### Which of the crystals that contain phosphorus has the volume per atom we want

Here there are 14 crystals that contain phosphorus, and the goal is the one whose volume per atom comes to 23.78 Å³, within 0.60 Å³. Each candidate is calculated separately with PET-MAD-S 1.6, using UPET 0.3.1.

The table below gives the mean atomic mass, which we already have for each candidate.

| candidate | structure | mean atomic mass (u) |
|---|---|---|
| Al12SbAs8P3 | Cm | 47 |
| Ga4As3P | P-4m2 | 67 |
| Rb4PCl | P-6m2 | 68 |
| Al3Ga2InP6 | Cm | 43 |
| Ga2InBi2P | I-4m2 | 117 |
| Mg3P2 | Pn-3m | 27 |
| Ga5Sb2As2P | R3m | 77 |
| AlGa3SbP5 | R3m | 51 |
| Al3SbAsP | Cm | 51 |
| Ga3SbAsP | Cm | 73 |
| LiPF4 | P-43m | 19 |
| B4SbAsP2 | Cm | 38 |
| Ga2PN | P-4m2 | 46 |
| Ga4Sb2PN | R3m | 71 |

Earlier results for crystals that contain phosphorus show that a higher mean atomic mass mostly goes with a larger volume per atom, and we use that to pick the next candidate.

We start with LiPF4, and its volume per atom comes out as 13.25 Å³. We're below the target, so we pick Rb4PCl, whose mean atomic mass of 68 u is higher. That gives 35.95 Å³. The linear estimate from the last two results is a mean atomic mass of about 42 u. Of those left, Al3Ga2InP6 is nearest, with 43 u, and it comes out at 21.22 Å³. Drawing a straight line through the last two points, the target should sit near a mean atomic mass of 47 u. The closest remaining candidate is Al12SbAs8P3, at 47 u, which gives 22.80 Å³. Since that is too low, Al3SbAsP, with a higher mean atomic mass of 51 u, is next. Result: 24.06 Å³. So the search stops here, since this crystal is the one we were after, found after five runs.